Finding the biaxial strain in the (001) plane that sets the volume per atom of Ta3NbO10 (Cm)

We look for the biaxial strain in the (001) plane at which Ta3NbO10 (Cm) has a volume per atom of 13.57 Å³, within 0.03 Å³. The runs use r2SCAN in VASP. We can only run the calculations at -1.6, -0.8, 0, +0.8 and +1.6 %.

We start at 0 %. The result is 13.85 Å³. So far the result is too high. We know that stretching a crystal usually gives it more volume. This points to −0.8 %, which gives 13.70 Å³. A linear estimate from the last two runs points to about −1.49 %. We run the nearest setting, −1.6 %, and get 13.55 Å³. The result meets the tolerance. We stop here.